Search among crystals that contain tin for a target band gap

The aim is to find, among 12 crystals that contain tin, one with a band gap of 0.632 eV ± 0.050 eV. Candidates are calculated one by one with vdW-DF-cx in VASP. Relaxation of the structures was done earlier with rVV10, not with the method used here.

The table below gives the known mean atomic mass for each candidate.

| candidate | mean atomic mass (u) |
|---|---|
| CdSn3O4 (P4mm) | 66.57 |
| ZnSn3O4 (P4mm) | 60.69 |
| SrSnTeSe2 (R3m) | 98.37 |
| CdSnTeSe2 (R3m) | 103.33 |
| HfSnSeS3 (P3m1) | 78.73 |
| SnPbTeSe2 (R3m) | 122.29 |
| SnSeS (Cm) | 76.58 |
| GeSnTeSe (R3m) | 99.48 |
| ZnHgSn2O4 (P4/nmm) | 70.92 |
| ZnHgSn2S4 (P4/nmm) | 78.95 |
| ZrSnSeS3 (P3m1) | 64.18 |
| MgSn3O4 (P4mm) | 55.55 |

Earlier results for crystals that contain tin show that those with a higher mean atomic mass mostly have a smaller band gap. This guides the choice.

First candidate: GeSnTeSe. Result: 0.477 eV.

The result falls short of the target. We move to SrSnTeSe2, with a lower mean atomic mass of 98.37 u, and get 0.000 eV.

This goes against the rule of thumb: SrSnTeSe2 moved the value away from the target. So the mean atomic mass alone does not decide it. We continue. To bring the value up, a crystal with a lower mean atomic mass is chosen. This is CdSn3O4 (66.57 u), which gives 0.616 eV.

That is within the tolerance, so this crystal is the one sought. The search took three runs.